I looked for the biaxial strain in the (0001) plane at which the mean nearest-neighbour distance of Ti8C5 (R-3m) reaches 2.0956 Å, within 0.0020 Å, by calculating it with PBE in GPAW 26.7.0. Only -3.6, -2.4, -1.2 and 0 % can be used as settings.

The first run, at 0 %, gives 2.1163 Å. The value so far is too high. Since stretching a crystal usually moves its atoms apart, I moved to -2.4 %, which gave 2.0960 Å. The value is within the tolerance, so the search was complete after two runs.